### Setting the pressure to reach a chosen lattice parameter a in Si3P4 (P6_3/m)

The task is to set the pressure so that the lattice parameter a of Si3P4 (P6_3/m) is 9.6605 Å, give or take 0.0080 Å. We use PBE calculations in VASP. Only the following settings are possible for the runs: 0, 1, 2, 3 and 4 GPa.

We start at 4 GPa. The result is 9.6186 Å. The value so far is too low. We know that pressure usually shortens the lattice parameters. So the next run used 3 GPa. It gave 9.6571 Å. That is close enough to the target of 9.6605 Å. The search stops here.